### The biaxial strain in the (001) plane that gives LiTiPbH6 (F-43m) a chosen volume per atom

The target is a volume per atom of 11.79 Å³ for LiTiPbH6 (F-43m), within 0.03 Å³. The setting to vary is biaxial strain in the (001) plane. Each run uses PET-OMat-S in UPET. The settings at which a calculation may be performed are restricted to -2, -1, 0, +1 and +2 %.

At 0 %, the first run yields 11.66 Å³.

So far the result was too low. It is known that stretching a crystal usually gives it more volume. That pointed to +2 % as the next setting. The run gave 11.97 Å³.

The last two runs give a straight line. That line hits the target at roughly +0.8 %. So the next run is at +1 %. It yields 11.81 Å³.

The target is met within the tolerance. That ends the search after three runs.